We searched for the strain along [001] under uniaxial stress that brought the mean nearest-neighbour distance of AlGa3As2P2 (Cm) to 2.4007 Å, to within 0.0005 Å, using PBE+D3(BJ) calculations in SIESTA. Only a fixed set of settings was available for the simulations: -1.5, -0.75, 0, +0.75 and +1.5 %.

The search began at 0 %, which gave 2.3960 Å.

With the current value too low, the search drew on a basic fact: stretching a crystal usually moves its atoms apart. Following it, the next run was made at +0.75 % and gave 2.3996 Å.

The result moved toward the target without reaching it, so the search continued to +1.5 %, which gave 2.4021 Å.

No setting hit the mark. The neighbours +0.75 % and +1.5 % bracketed 2.4007 Å, yet both missed by more than the tolerance allowed. Of the two, +0.75 % came closest, with 2.3996 Å, and a straight line through both results crossed the target near +1.08 %.